We want to find the strain along [0001] under uniaxial stress at which Al5GaN6 (P3m1) has a maximum zone-centre phonon frequency without LO shift of 842 cm⁻¹, give or take 2 cm⁻¹. To find it, we run PBEsol calculations in VASP 6.6.1. The available settings are limited to -2.4, -1.2, 0, +1.2 and +2.4 %.

At +2.4 %, the first calculation yields 822 cm⁻¹.
The value from the first run, made at one end of the range of settings, is too low. The remaining candidates all lie on one side of it. Taking +1.2 % next, we get 833 cm⁻¹.
The last two runs, joined by a straight line, put the target at roughly +0.2 %. At 0 %, the closest setting to that, the result is 842 cm⁻¹.
This lies within the tolerance around the target of 842 cm⁻¹, and the search stops after three runs.